At which biaxial strain in the (100) plane does the in-plane stress of CeVO4 (I4_1/amd) come to 4.1 GPa, within 0.4 GPa? This is answered by PBE calculations carried out in VASP 6.6.1. The settings available for runs are limited to -1.6, -0.8, +0.8 and +1.6 %.

At +0.8 %, a value of 2.1 GPa is obtained. It is known that more stretching needs more tensile stress. With the current value too low, +1.6 % was therefore chosen next, and 3.9 GPa was obtained. This is within the tolerance, and the search ends.